Ir3Ru4 (P3m1): determination of the strain along [11-20] under uniaxial stress that yields a specified transverse strain

The aim is to find the strain along [11-20] under uniaxial stress at which the transverse strain of Ir3Ru4 (P3m1) reaches -0.373 %, within 0.040 %. This is determined by calculations with PBEsol in VASP. Runs can be carried out at -1.5, -0.75, +0.75 and +1.5 % and at no other settings.

The first run, at -1.5 %, gave 0.363 %. Because a crystal that is stretched in one direction usually shrinks across it, a result that is too high indicates on which side the next setting lies. +0.75 % was therefore run, giving -0.180 %.

Joining the last two results by a straight line puts the target at roughly +1.55 %. At +1.5 %, the nearest available setting, the result was -0.362 %. The target of -0.373 % is thereby met within the tolerance, and the search was stopped.